We sought the strain along [010] under uniaxial stress at which the density of TiTa2VC4 (C2/m) reaches 10.300 g/cm³, within 0.010 g/cm³, using PBEsol calculations in VASP. Only the settings -2.4, -1.2, 0, +1.2 and +2.4 % are accessible in the present set of runs.

Starting from 0 %, we obtain 10.368 g/cm³. At this stage the result was too high. It is known that stretching a crystal usually lowers its density, so +2.4 % was chosen next, giving 10.235 g/cm³. A straight line through the last two runs reaches the target at about +1.2 %. The nearest available setting, +1.2 %, gives 10.302 g/cm³. The result agrees with the target of 10.300 g/cm³ within the tolerance, so the search stopped here.